# Searching among crystals of space group Cm that contain molybdenum for a target density

Which of 10 crystals of space group Cm that contain molybdenum has a density of 15.220 g/cm³, within 0.300 g/cm³? To answer this, the density was calculated one candidate at a time using PBEsol in VASP 6.6.1.

Since the mean atomic mass is already available for every candidate, it is given in the following table.

```
candidate	mean atomic mass (u)
Ta4WMoC2N4	90.30
TaWMoSi6	69.92
ReMoAs2P2	82.33
NbW4Mo2	145.74
W3Mo2N5	81.35
TiMoCN	42.46
W3MoSi7Ge	76.39
Ir2WMoO10	58.87
LiInMoO4	40.24
TaW2MoP4	96.06
```

The choice of candidates was guided by earlier results for crystals of space group Cm that contain molybdenum, which show that those with a higher mean atomic mass mostly have a higher density as well. The search begins with Ir2WMoO10, for which the calculation gives 7.528 g/cm³. This is too low, so the next candidate should have a higher mean atomic mass: NbW4Mo2, with a mean atomic mass of 145.74 u, which gives 15.296 g/cm³. Since this result lies within the tolerance, this crystal is the one being looked for, and the search was complete after two runs.